The task was to set the pressure so that MgTe (wurtzite) had a minimum direct gap of 2.470 eV, within 0.030 eV. Calculations with LDA in FLEUR answered it. We did not relax the structures here. That had been done earlier with PBE. The answer had to come from runs at 0, 1.5, 3 and 6 GPa. Those were the only settings allowed.

A first run at 0 GPa came out at 2.133 eV. The first run had used the setting at one end of the range. Its result was too low. Only settings on one side were left. The next was 1.5 GPa. It gave 2.313 eV. From the last two runs, a straight line gave about 2.8 GPa. We took 3 GPa, the closest available. It gave 2.473 eV. That met the tolerance. The search was over after three runs.